The aim was a band gap of 5.240 eV for CsCl (CsCl type), within 0.040 eV, by adjusting the share of Cl replaced by Br. All runs were PBEsol calculations in VASP 6.6.1. We can run at 0, 25, 50, 75 and 100 %, but not at anything in between or beyond those.

To begin with I did a run at 100 % and got 4.425 eV. The first run used a setting at one end of the range, and its result was too low. That leaves only the settings on one side, so I tried 75 % next, which gave 4.543 eV. That step went the right way but not far enough, so I went further, to 50 %, which gave 4.664 eV.

Since the value moved towards the target without reaching it, I carried on in the same direction to 25 %, which gave 4.920 eV. The last step helped but fell short, so the next run went further, to 0 %. The result was 5.217 eV. That falls within the tolerance, so no further runs were needed.